Candidates among crystals of space group I4/mmm for a wanted elastic constant C33

The target was an elastic constant C33 of 407 GPa, within 10 GPa. The candidates were 12 crystals of space group I4/mmm. I calculated one at a time, with LDA in CP2K.

Here is the mean nearest-neighbour distance of each candidate from earlier calculations.

```
candidate  mean nearest-neighbour distance (Å)
VCo2Si2                                   2.28
Ca4As2O                                   2.53
In                                        3.22
Pb3SeS2                                   2.90
Si                                        2.32
SnPb2SeS2                                 2.89
Ca4Sb2O                                   2.63
Bi2SeO2                                   2.50
YSc2GaN4                                  2.16
YSc2InN4                                  2.28
Ca4P2O                                    2.49
Sb2SeO2                                   2.43
```

For crystals of space group I4/mmm, earlier results show a clear trend. A larger mean nearest-neighbour distance usually means a lower elastic constant C33. So I picked candidates with that in mind.

The first candidate was Ca4Sb2O. Its elastic constant C33 came out at 104 GPa.

The value was too low, so the next candidate needed a smaller mean nearest-neighbour distance. YSc2GaN4 has 2.16 Å. Its result was 404 GPa.

This one fits, so I stopped here.